### Matching a required density within crystals of space group P6_3/mmc

Which of 11 crystals of space group P6_3/mmc has a density of 3.064 g/cm³, within 0.200 g/cm³? We calculate the density one candidate at a time with LDA in the unnamed plane-wave code.

The mean atomic mass of each candidate is already known and listed below.

| candidate | mean atomic mass (u) |
|---|---|
| In | 114.82 |
| MoS2 | 53.36 |
| Hf2S | 129.68 |
| Ti2AlC | 33.68 |
| GaN | 41.87 |
| MoTe2 | 117.05 |
| AlCu3 | 54.41 |
| La | 138.91 |
| MoSe2 | 84.63 |
| InSe | 96.90 |
| Si | 28.09 |

Among crystals of space group P6_3/mmc, previous calculations indicate that those with a higher mean atomic mass tend to have a higher density. The search uses this trend.

The first candidate is In, with a density of 7.743 g/cm³.

The value is too high. Next comes GaN, with a lower mean atomic mass of 41.87 u, giving 6.394 g/cm³.

Since the value lies above the target, we choose Si, a crystal with a lower mean atomic mass (28.09 u). It returns 2.370 g/cm³.

A linear estimate from the last two results places the target near a mean atomic mass of 30.47 u. The closest remaining candidate, Ti2AlC at 33.68 u, yields 4.208 g/cm³.

Outcome of the search: no match. The guiding rule and the data so far call for a mean atomic mass between 28.09 u and 33.68 u. No untried candidate lies in this window. Across four runs, the closest value, 2.370 g/cm³, was obtained for Si.